# Crystals that contain germanium: looking for a given bulk modulus

The task is to find which of 11 crystals that contain germanium has a bulk modulus of 76 GPa, within 5 GPa. We calculate the bulk modulus for one candidate at a time with PET-OMAD-S in UPET.

We start from the volume per atom of each candidate, which earlier calculations provide. The table shows the values.

| candidate | structure | volume per atom (Å³) |
|---|---|---|
| GeSn2Se4 | C2/m | 25.190 |
| MgCdGe | half-Heusler | 21.659 |
| CaGe2 | CdI2 type | 22.470 |
| Ge3Pb | R3m | 27.196 |
| Si2Ge3C | Cm | 18.851 |
| YNbBe2SiGe | P-3m1 | 14.910 |
| AlRu2Ge | P4/mmm | 13.172 |
| Mg3Si2GeN6 | P31m | 11.239 |
| Cd2SiGeN4 | P2_1 | 12.422 |
| GeTe | rock salt | 25.655 |
| Si4GeC | C222_1 | 16.281 |

The choice is guided by what earlier results show for crystals that contain germanium: where the volume per atom is larger, the bulk modulus is mostly lower. Our first candidate, GeSn2Se4, gives a bulk modulus of 44 GPa. We are below the target. The next crystal, MgCdGe, has a smaller volume per atom (21.659 Å³) and gives 54 GPa. From a straight line through the last two results, the target should sit at a volume per atom of about 13.891 Å³. AlRu2Ge, with 13.172 Å³, is the nearest remaining candidate and gives 210 GPa. The last two results give a linear estimate of about 20.462 Å³ for the volume per atom. Of the crystals still left, Si2Ge3C is closest at 18.851 Å³. Its result is 79 GPa. This is the one we were looking for, found after four runs.